Screening point defects in crystals that contain thallium for a target defect formation energy

We are looking for a crystal among 8 point defects in crystals that contain thallium whose defect formation energy is 0.93 eV, to within 0.10 eV. Each candidate is calculated with PBEsol in Quantum ESPRESSO 7.5, one after the other. The table below lists the outward shift of the neighbours of each candidate, taken from earlier calculations.

| candidate | crystal structure | defect | mean outward shift of neighbours (Å) |
|---|---|---|---|
| InTlN2 | P3m1 | In-on-Tl antisite (site 2 of 2), cell of 32 atoms | −0.07 |
| TlCu2Te2 | I4/mmm | Cu-on-Tl antisite, cell of 25 atoms | 0.01 |
| InTlSe2 | I4/mcm | Se vacancy, cell of 31 atoms | −0.23 |
| VTlAgF6 | F-43m | V vacancy, cell of 35 atoms | 0.33 |
| Li3TlTe3 | Pm-3m | Tl vacancy, cell of 27 atoms | 0.00 |
| TlPd5As | P4/mmm | Tl vacancy, cell of 27 atoms | −0.05 |
| InTlS2 | R-3m | In vacancy, cell of 27 atoms | 0.19 |
| LaTlHg2 | Heusler | Tl vacancy, cell of 31 atoms | −0.28 |

We let earlier results guide the search. For point defects in crystals that contain thallium, those with a larger outward shift of the neighbours have mostly shown a higher defect formation energy.

1. We started with the Tl vacancy in TlPd5As, which gives 2.70 eV.
2. That is too high, so the next candidate should have a smaller outward shift of the neighbours. We chose the Se vacancy in InTlSe2, whose outward shift of the neighbours is −0.23 Å, and it gives 1.95 eV.
3. The target lies lower, so we went to a crystal with a smaller outward shift of the neighbours: the Tl vacancy in LaTlHg2, at −0.28 Å, which gives 0.96 eV.

This crystal meets the target within the tolerance, so no further candidates were needed after three runs.